Setting the maximum zone-centre phonon frequency without LO shift of SnSb2Te4 (single layer) by way of the biaxial strain in its plane

The aim is to find the biaxial strain in its plane at which SnSb2Te4 (single layer) has a maximum zone-centre phonon frequency without LO shift of 165.31 cm⁻¹, to within 0.80 cm⁻¹. The runs use PBE in GPAW. Only a fixed set of settings can be run here: -1.2, 0, +1.2 and +2.4 %.

Run one is at 0 % and yields 163.21 cm⁻¹. That is too low. One run alone does not tell which way to go, so the next is at -1.2 %. It gives 167.22 cm⁻¹. No available setting hits 165.31 cm⁻¹. It lies between the results of the neighbouring settings -1.2 % and 0 %, and both miss the tolerance. Closest is -1.2 % at 167.22 cm⁻¹. By linear interpolation, the target would be reached at about -0.6 %.